Using PBE in VASP 6.6.1, we calculate the in-plane stress of NaLiTaNbO6 (C2) at several settings of the biaxial strain in the (100) plane, looking for the one that gives 1.267 GPa within 0.300 GPa. Runs are available at -2, -1, +1 and +2 % and at no other settings.

The first run, at -2 %, gives -2.969 GPa.

The value so far is too low. We know that more stretching needs more tensile stress, so the next setting to try is -1 %. It gives -1.463 GPa.

The straight line through our last two points crosses the target near +0.8 %. Running at +1 %, the closest setting, gives 1.401 GPa.

This result is close enough to the target, so the search stops after three runs.